Among 11 crystals that contain sulfur, the task is to find a crystal whose maximum zone-centre phonon frequency without LO shift is 268 cm⁻¹ to within 7 cm⁻¹. The maximum zone-centre phonon frequency without LO shift is calculated with SevenNet-l3i5, in SevenNet 0.13.0, candidate by candidate.

For each candidate, the volume per atom from earlier calculations is as follows.

```
candidate    structure  volume per atom (Å³)
TiZnCS             R3m                 17.53
GaInS3            C2/m                 22.18
LaAlGa2S6       P4/mmm                 21.22
Ba2PbBiS6         C2/m                 27.99
MnCd2SeS2         P3m1                 26.07
Ba2CuS3            P-6                 35.51
ZnS             P6_3mc                 20.25
NaLiY2S4            Cm                 21.72
MgZn7S8             Pm                 20.62
Nb6PbS16          Amm2                 23.23
Ge8Te3Se2S3       C2/m                 23.57
```

The choice is guided by earlier results for crystals that contain sulfur: where the volume per atom is larger, the maximum zone-centre phonon frequency without LO shift is mostly lower.

Candidate one is Ba2PbBiS6: 255 cm⁻¹. The result falls short, so a smaller volume per atom is tried: MnCd2SeS2, at 26.07 Å³, gives 266 cm⁻¹. The search ends with MnCd2SeS2: 266 cm⁻¹, within tolerance, after two runs.